The in-plane stress of Si2GeO6 (C222) depends on the biaxial strain in the (001) plane. We look for the setting that gives -2.56 GPa, within 0.30 GPa. Each run uses PBE in CP2K. The runs exist for -2.4, -1.2, +1.2 and +2.4 %, and for no other settings.

The search starts at +2.4 %, with a result of 2.76 GPa. Physics points the way here: more stretching needs more tensile stress. With the value too high, we pick -1.2 %. The result is -1.39 GPa. The last two runs give a linear estimate of about -2.2 %. We choose -2.4 %, the closest setting, and find -2.76 GPa. We are within the tolerance now, and the search stops after three runs.